The question considered here is which biaxial strain in the (0001) plane brings the volume per atom of Sc4AlN5 (R-3m) to 10.228 Å³, to within 0.030 Å³. It is answered by calculations in Quantum ESPRESSO with PBE. Runs were possible at -3.6, -2.4, -1.2 and 0 % only, and the discussion below is confined to these settings.

At 0 %, the initial calculation yields a value of 10.869 Å³.

At -2.4 %, the calculation gives 10.452 Å³. This setting was selected because the preceding value was too high and because stretching a crystal usually gives it more volume.

Linear estimation from the two latest runs suggests a setting of about -3.7 %. The nearest available choice, -3.6 %, is calculated next and yields 10.245 Å³.

As this value is within the tolerance of the target, the search is concluded, having required three runs in total.

For reference, the following table lists every run in the sequence in which it was performed.

```
strain (%)	volume per atom (Å³)
0	10.869
-2.4	10.452
-3.6	10.245
```